### Tuning the mean nearest-neighbour distance of Zn2CdSeS2 (P3m1) by biaxial strain in the (0001) plane

At which biaxial strain in the (0001) plane does the mean nearest-neighbour distance of Zn2CdSeS2 (P3m1) come to 2.396 Å, within 0.002 Å? We answer this with MACE-MPA-0+D3(BJ) calculations in MACE 0.3.16. Runs are available at -2.4, -1.2, 0, +1.2 and +2.4 % and at no other setting.

Our first run uses -1.2 % and returns 2.388 Å.

With the value too low, the study turns to the side that the physics favours, because stretching a crystal usually moves its atoms apart. It runs +1.2 % and obtains 2.406 Å.

The last two runs define a straight line that hits the target at about -0.1 %. We calculate at the nearest available setting, 0 %, which gives 2.397 Å.

The result lies within the tolerance, which ends the search after three runs.